Calculations with SevenNet-l3i5 in SevenNet 0.13.0 are used to find the biaxial strain in the (100) plane that gives Si5GeSn2 (Pm) a mean nearest-neighbour distance of 2.483 Å, with a tolerance of 0.001 Å. Runs are available at 0, +1.5, +3 and +4.5 % and at no intermediate or further settings.

The first run, at 0 %, gives 2.456 Å. Because stretching a crystal usually moves its atoms apart, a value that is too low indicates which side to search. The next setting was +1.5 %, and the result was 2.467 Å. A linear estimate based on the last two runs gives +3.7 %. This is rounded to the nearest available setting, +3 %, which gives 2.475 Å. Drawing a straight line through the last two points puts the target near +4.5 %. The run at +4.5 %, the nearest available setting, gives 2.483 Å. The result is within the tolerance, which ends the search. In total, four runs were needed.

The following table gives every run described above, in the order performed.

| strain (%) | mean nearest-neighbour distance (Å) |
|---|---|
| 0 | 2.456 |
| 1.5 | 2.467 |
| 3 | 2.475 |
| 4.5 | 2.483 |